# Search over biaxial strain in its plane for a target mean nearest-neighbour distance in CrBr3 (single layer)

Search log for CrBr3 (single layer): which biaxial strain in its plane gives a mean nearest-neighbour distance of 2.5389 Å, with a tolerance of 0.0005 Å? Each point is a MACE-MPA-0 calculation in MACE. We can run at 0, +0.5, +1 and +1.5 %, with nothing in between.

A first run is made at +1 % and gives 2.5356 Å. Current result is too low, and stretching a crystal usually moves its atoms apart. That points to +1.5 %, which comes out at 2.5391 Å.

This meets the tolerance. Search finished. An exact 2.5389 Å would lie at roughly +1.471 %, by interpolation between the runs.